At which biaxial strain in the (10-10) plane does the strain normal to the plane of CdZnS2 (P6_3mc) reach 1.206 %, within 0.200 %? This question is answered by calculations with LDA in SIESTA. Runs are available at -2, -1, +1 and +2 % and at no other settings.

Starting at -2 %, the value comes out as 2.269 %. It is known that a crystal that is stretched in a plane usually gets thinner across it. With the present value too high, the search therefore continues with +1 %, and the result is -1.091 %. According to a straight line through the last two points, the target lies at roughly -1.1 %. At -1 %, the nearest available setting, the value is 1.121 %. This result lies within the tolerance of the target, and the search ends here.